### Reaching a set lattice parameter a in Pd8SiPb3 (P-6m2) by varying the pressure

The question is which pressure gives Pd8SiPb3 (P-6m2) a lattice parameter a of 4.4529 Å, to within 0.0040 Å. I answered it with PET-MAD-S 1.6 calculations in UPET 0.3.1. Runs are only available at 0, 4, 8 and 12 GPa.

I started at 0 GPa and got 4.5105 Å.

The value is too high, and since pressure usually shortens the lattice parameters, the next run uses 4 GPa. It gives 4.4801 Å.

The last two runs, joined by a straight line, put the target near 7.6 GPa. The closest available, 8 GPa, gives 4.4524 Å.

Close enough to 4.4529 Å, so that ends the search after three runs.